Crystals of space group P6/mmm: picking a crystal by its Grüneisen parameter

Among 9 crystals of space group P6/mmm, you look for a Grüneisen parameter of 1.304, with a tolerance of 0.030. The calculations run one by one in VASP with PBEsol.

The following table shows, for each candidate, the formation energy that earlier calculations report.

| candidate | formation energy (eV/atom) |
|---|---|
| MgSc3B8 | -0.695 |
| SrZn5 | -0.205 |
| HfTi3B8 | -1.097 |
| ScB2 | -0.886 |
| CaPd5 | -0.335 |
| LaGa2 | -0.724 |
| AlB2 | -0.073 |
| LaHg2 | -0.592 |
| ScHf3B8 | -1.061 |

Earlier results for crystals of space group P6/mmm show that a higher formation energy mostly goes with a larger Grüneisen parameter. We use this to choose the next candidate. LaHg2 comes first, with a Grüneisen parameter of 2.217. Too high, so you choose ScHf3B8, whose formation energy is lower at -1.061 eV/atom. The calculation gives 1.333. That matches the target of 1.304, and the search ends after two runs.